Target: a substitution energy of 8.2 eV ± 0.4 eV, sought among 15 palladium-doped crystals. Each candidate is a separate HSE06 calculation in the unnamed code. The table below lists the distance to the site's neighbours of each candidate, taken from earlier calculations.

\begin{tabular}{lrrr}
\hline
candidate & crystal structure & defect & mean distance to neighbours (Å) \\
\hline
TiPt3 & P6\_3/mmc & Pd-doped, cell of 32 atoms & 2.76 \\
Ti & hcp & Pd-doped, cell of 36 atoms & 2.89 \\
Sr2AlGa3Au4 & C222 & Pd-doped, cell of 30 atoms & 2.54 \\
Hf3N4 & I-43d & Pd-doped, cell of 28 atoms & 2.37 \\
SrNi2Ge & P6\_3/mmc & Pd-doped, cell of 32 atoms & 2.54 \\
AlCu & C2/m & Pd-doped, cell of 30 atoms & 2.63 \\
PtMo3 & Pm-3n & Pd-doped, cell of 32 atoms & 2.76 \\
RuO2 & P4\_2/mnm & Pd-doped, cell of 24 atoms & 1.99 \\
MnPt3 & Cu3Au type & Pd-doped, cell of 32 atoms & 2.77 \\
Ni2Ge & P6\_3/mmc & Pd-doped, cell of 36 atoms & 2.60 \\
CuPt7 & Fm-3m & Pd-doped, cell of 32 atoms & 2.75 \\
AgPt3 & Cu3Au type & Pd-doped, cell of 32 atoms & 2.80 \\
Si3N4 & P31c & Pd-doped, cell of 28 atoms & 1.97 \\
VPt3 & I4/mmm & Pd-doped, cell of 32 atoms & 2.76 \\
NbN & WC type & Pd-doped, cell of 36 atoms & 2.38 \\
\hline
\end{tabular}

Earlier results for palladium-doped crystals show that those with a larger distance to the site's neighbours mostly have a lower substitution energy, and this guided the choice of candidates.

1. First candidate: Pd-doped MnPt3, 0.1 eV.
2. As the result falls short of the target, the next candidate has a smaller distance to the site's neighbours. Pd-doped RuO2 (1.99 Å) yields 2.1 eV.
3. The value is below the target, so Pd-doped Si3N4 is chosen for its smaller distance to the site's neighbours of 1.97 Å. Its result is 8.5 eV.

The search ends with this crystal, whose result is within the tolerance.